Calculations with MACE-MPA-0 in MACE 0.3.16, done for one candidate at a time, are used to find which of 14 crystals that contain aluminium has a density of 2.98 g/cm³, within 0.20 g/cm³.

Already available for all candidates is the mean atomic mass, listed here.

```
candidate,mean atomic mass (u)
AlAgS2 (R-3m),49.74
Al4As3PO16 (I-4),25.82
LaLuAl2O6 (I-42m),46.38
Al4NiCu (C2/m),38.36
Sc5Al2N7 (C2/m),26.91
TiAl8Au3 (C222),71.22
AlGaPN (Pmm2),35.42
TiAlNiAg (P4mm),60.35
AlN (P4_2/mnm),20.49
Al2Ga3InAs6 (P31m),68.96
ZnAl2Ga2CdO8 (C2/m),35.66
Al2B3N5 (Cm),15.64
Al2BiSb (P-4m2),96.18
Sc4AlBN6 (P3m1),25.14
```

Earlier results for crystals that contain aluminium show that those with a higher mean atomic mass mostly also have a higher density. This guides the choice of candidates.

Starting with Sc5Al2N7, the calculation gives 4.19 g/cm³. Since the result is too high, the next candidate has a lower mean atomic mass. Al2B3N5, with 15.64 u, gives 2.86 g/cm³. Since the result falls within the tolerance of the target, this crystal is the answer and the search ends.